### Finding the strain along [010] under uniaxial stress that gives Hf2VC3 (C2/m) a chosen volume per atom

Here the task is to find the strain along [010] under uniaxial stress that brings the volume per atom of Hf2VC3 (C2/m) to 11.312 Å³, with a tolerance of 0.010 Å³. The runs are done with PBE in VASP. The runs I have available cover -2, -1, 0, +1 and +2 % and nothing in between.

The first run, at 0 %, gives 11.379 Å³.

The value so far is too high. Since stretching a crystal usually gives it more volume, I move to -1 %, which gives 11.312 Å³. This is close enough to the target of 11.312 Å³, and the search ends after two runs.